### Finding the strain along [1-100] under uniaxial stress that gives ScGa2InO6 (R3) a wanted volume per atom

Our aim is to tune the strain along [1-100] under uniaxial stress until the volume per atom of ScGa2InO6 (R3) equals 10.883 Å³ within 0.007 Å³, with every step computed using PBEsol in VASP 6.6.1. The settings available for the runs are limited to -2, -1, 0, +1 and +2 %.

The search opens with a run at 0 %, and the result is 10.846 Å³.

The result up to this point is too low. It is known that stretching a crystal usually gives it more volume, so the setting has to be shifted accordingly, and with +2 % the calculation gives 10.914 Å³.

If the last two results are joined by a straight line, the target falls at about +1.1 %. The closest setting on offer is +1 %, which gives 10.879 Å³.

Since this is within the tolerance, no further runs are needed, and the search ends after three runs.

The following table brings together all of these runs and keeps them in the order in which they were made.

| strain (%) | volume per atom (Å³) |
|---|---|
| 0 | 10.846 |
| 2 | 10.914 |
| 1 | 10.879 |